# Screening crystals that contain gallium by minimum direct gap

The question here is which of 9 crystals that contain gallium has a minimum direct gap of 0.855 eV, within 0.050 eV. We calculate the minimum direct gap one candidate at a time, with r2SCAN+SOC in the unnamed code. We started from structures that had been relaxed with r2SCAN. To guide the choice, here is the known mean atomic mass of each candidate.

| candidate | structure | mean atomic mass (u) |
|---|---|---|
| LiGaMo2O8 | P-1 | 33.05 |
| Ga3In2As2P3 | R3m | 68.16 |
| Ga3In2N5 | I-4m2 | 50.88 |
| YSc2GaN4 | I4/mmm | 38.07 |
| Ga3In2P5 | I-4m2 | 59.37 |
| AlGa2N3 | C2/m | 34.74 |
| YAlGa2N4 | R3m | 38.92 |
| Ga3In2As5 | I-4m2 | 81.34 |
| Al3Ga2As5 | I-4m2 | 59.50 |

In earlier results for crystals that contain gallium, the minimum direct gap was mostly smaller where the mean atomic mass was higher. We use that to pick the next candidate.

Our first calculation is for AlGa2N3, with a result of 1.506 eV. Too high, so we pick a candidate with a higher mean atomic mass. YAlGa2N4 has 38.92 u and gives 1.806 eV. For YAlGa2N4, the value went the wrong way despite the rule of thumb. The mean atomic mass does not tell the whole story. We need to come down, so we try Ga3In2N5, whose mean atomic mass of 50.88 u is higher. The calculation gives 0.861 eV. This is the crystal we were looking for, and the search ends here.